Which of 13 crystals that contain magnesium has a longitudinal speed of sound of 4.67 km/s, within 0.10 km/s? The longitudinal speed of sound is calculated with PET-OMAD-S in UPET, one candidate at a time. Already available for each candidate is its mean atomic mass, as follows.

| candidate | structure | mean atomic mass (u) |
|---|---|---|
| LiMgPdSn | F-43m | 64.09 |
| Mg2TiSnO6 | R3 | 31.12 |
| Mg6Te3Se2S | P-62m | 59.89 |
| MgZn3HgS5 | R3m | 58.13 |
| Mg5TeSeS3 | Cm | 42.43 |
| Mg3As2 | C2/m | 44.55 |
| MgGeO3 | R-3 | 28.99 |
| Mg4Ag4Bi3Sb | P-43m | 106.45 |
| Mg2PI | R-3m | 51.62 |
| Mg3ZnSe4 | P3m1 | 56.77 |
| Mg2AlAgSe4 | I-42m | 62.42 |
| Mg3PbSe4 | Pm-3m | 74.50 |
| BaMg2SbAs | C2/m | 76.52 |

For crystals that contain magnesium, earlier results show that the longitudinal speed of sound is mostly lower when the mean atomic mass is higher, so the next candidate is chosen with that in mind.

The search starts with Mg4Ag4Bi3Sb, which gives 3.19 km/s.

That lies below the target. Choosing a lower mean atomic mass leads to BaMg2SbAs, at 76.52 u, which gives 4.21 km/s.

The last two results, joined by a straight line, suggest a mean atomic mass of about 63.02 u. Among the remaining crystals, Mg2AlAgSe4 at 62.42 u is closest. It gives 4.20 km/s.

Mg2AlAgSe4 goes the wrong way, which shows that mean atomic mass is not all that matters. The search continues from here. Since the value is too low, Mg3ZnSe4 follows, with its lower mean atomic mass of 56.77 u. The result is 4.28 km/s.

By a straight line through the last two results, the target lies at a mean atomic mass of roughly 29.23 u. Next is MgGeO3 (28.99 u), with a result of 7.82 km/s.

Linear estimate from the last two results: a mean atomic mass of about 53.71 u. The closest remaining candidate is Mg2PI, at 51.62 u, giving 4.65 km/s.

It is therefore the crystal that was sought, and no further candidates need checking.